## Biaxial strain in the (001) plane needed for a chosen mean nearest-neighbour distance in AlGaSe3 (C2/m)

At which biaxial strain in the (001) plane does the mean nearest-neighbour distance of AlGaSe3 (C2/m) reach 2.464 Å, within 0.001 Å? Calculations with PET-OMat-S in UPET 0.3.1 are used to find out. Runs can be done only at -1, 0, +1 and +2 %, and at no other settings.

The search opens with a run at 0 %. The result is 2.466 Å. The value so far is too high. Since stretching a crystal usually moves its atoms apart, the next run uses -1 %, which gives 2.459 Å. None of the available settings works. Results for -1 % and 0 % lie on either side of 2.464 Å, and there is no setting in between. Of the two, 0 % is closer at 2.466 Å, and a straight-line estimate reaches 2.464 Å at about -0.3 %.